## A target minimum direct gap among crystals of space group P3m1

We look for a crystal among 11 crystals of space group P3m1 whose minimum direct gap is 1.22 eV, to within 0.06 eV. Each candidate is calculated in turn, using PBE in FLEUR MaX-R8.1. Before these calculations, all structures had been relaxed with PBEsol.

The following table gives the mean atomic mass of all candidates. These values were available before the search.

| candidate | mean atomic mass (u) |
|---|---|
| YGa2N3 | 45.1 |
| GaInAsP | 72.6 |
| Ge3TeSeS | 76.1 |
| Al2AsP | 40.0 |
| Zn2PI | 72.2 |
| CaMgZnO3 | 29.6 |
| BaAlSiH | 48.4 |
| MgCd2Te3 | 105.3 |
| MgCd3Se2S2 | 72.9 |
| Si3Ge | 39.2 |
| Al2GaP3 | 36.1 |

Earlier results for crystals of space group P3m1 show that those with a higher mean atomic mass mostly have a smaller minimum direct gap. This trend guides the choice of candidates.

The calculation for Al2GaP3 comes first. It yields 2.11 eV.

The target is lower than this result. A candidate with a higher mean atomic mass is therefore chosen. Zn2PI, at 72.2 u, gives 0.86 eV.

The result falls short of the target. So we choose BaAlSiH, whose mean atomic mass is lower at 48.4 u. Its result is 1.21 eV.

This matches the target of 1.22 eV within the tolerance. It is the crystal that was sought.